At which biaxial strain in the (001) plane does the mean nearest-neighbour distance of ZnIn2Te4 (I-4) reach 2.674 Å, within 0.001 Å? Calculations with LDA in SIESTA answer this. Calculations are available only at the following settings: -1, -0.5, 0, +0.5 and +1 %.

The first run, at -0.5 %, gives 2.672 Å. The value so far is too low. Since stretching a crystal usually moves its atoms apart, the next run moves to 0 %, which gives 2.675 Å. The result is close enough to the target of 2.674 Å, and the search stops here.